**Exercise: the share of Sn replaced by Ti that gives SnO2 (rutile) a chosen lattice parameter c**

The lattice parameter c of SnO2 (rutile) is to reach 3.173 Å, within 0.010 Å, by a suitable choice of share of Sn replaced by Ti. Calculations with MS-B86bl in VASP 6.6.1 find it. Runs are possible only at 0, 25, 50, 75 and 100 %.

A first run at 75 % yields 3.038 Å.

This is too low, and one run cannot show which way to go, so a second run is made at 50 %. It gives 3.110 Å.

A linear estimate gives about 28 %. The nearest setting that can be run is 25 %. It gives 3.166 Å.

This matches 3.173 Å within the tolerance, which ends the search.

For reference, all runs of this exercise are tabulated below in the order performed.

| share replaced (%) | c (Å) |
|---|---|
| 75 | 3.038 |
| 50 | 3.110 |
| 25 | 3.166 |